The aim is to find the strain along [010] under uniaxial stress at which Ti4MoCN4 (Imm2) has a density of 5.997 g/cm³, within 0.004 g/cm³. Each run is a SevenNet-0 calculation in SevenNet. Runs can only be done at 0, +0.75, +1.5 and +2.25 %.

Starting at 0 %, the calculation gives 6.049 g/cm³. The current result is too high, and stretching a crystal usually lowers its density. The search therefore continues with +0.75 %, which gives 6.023 g/cm³. Drawing a straight line through the last two results puts the target near +1.50 %. The next run is at +1.5 %, the nearest setting available, and gives 5.996 g/cm³. That lies within the tolerance around the target of 5.997 g/cm³. The search stops here.